### A target minimum direct gap among crystals of space group R-3 that contain oxygen

We have 11 crystals of space group R-3 that contain oxygen and want one with a minimum direct gap of 3.8 eV, give or take 0.1 eV. The minimum direct gap is obtained from PBEsol calculations in GPAW 26.7.0, for one candidate after another. The geometries used here come from an earlier relaxation with PBE. The mean atomic mass is already known for every candidate and is listed below.

```
candidate	mean atomic mass (u)
MgSnO3	38
Tl6TeO6	112
Li2TaNbO6	38
Ba2TaBiO6	76
MgSiO3	20
ZrZnB2O6	27
MgZrB2O6	23
AlCoO3	27
MgGeO3	29
ZnSiO3	28
NaSbO3	39
```

In earlier results for crystals of space group R-3 that contain oxygen, candidates with a higher mean atomic mass have mostly had a smaller minimum direct gap, which points the search in a useful direction.

1. We start with MgZrB2O6, whose minimum direct gap comes out as 4.2 eV.
2. To bring the value down, we pick MgGeO3, whose mean atomic mass of 29 u is higher. This yields 3.7 eV.

So this crystal is the answer, matching 3.8 eV closely enough.